### Searching crystals of space group R-3m that contain palladium for a target volume per atom

Here we go through 13 crystals of space group R-3m that contain palladium, calculating the volume per atom of one at a time with MACE-MPA-0 in MACE, until one reaches 15.355 Å³ within 0.400 Å³.

Each candidate's mean atomic mass is available in advance, as listed below.

```
candidate   mean atomic mass (u)
CsPd2O3                       66
PdRuSi4                       53
MgPd4O8                       44
ZnCd2Ag4Pd                   104
Al2Au3Pd3                    121
PdBi                         158
SrPd4O8                       49
Pd                           106
BaPd4O8                       53
CaPd4O8                       46
Pd2PtSn4                     126
Lu4MgZnPd2                   125
Li2Pd3SN8                     34
```

For crystals of space group R-3m that contain palladium, earlier results suggest that the mean atomic mass and the volume per atom tend to rise together. That helps in choosing which candidate to try.

Our first choice is Lu4MgZnPd2, with a result of 21.748 Å³.

This is too high, so we go to a crystal with a lower mean atomic mass: PdRuSi4, whose mean atomic mass is 53 u. It gives 15.845 Å³.

Linear estimation from the last two results points to a mean atomic mass of about 47 u. Next is CaPd4O8, closest at 46 u, giving 14.314 Å³.

We need a higher value, so we choose SrPd4O8 with its higher mean atomic mass of 49 u. It gives 15.631 Å³.

This crystal is the one we were looking for.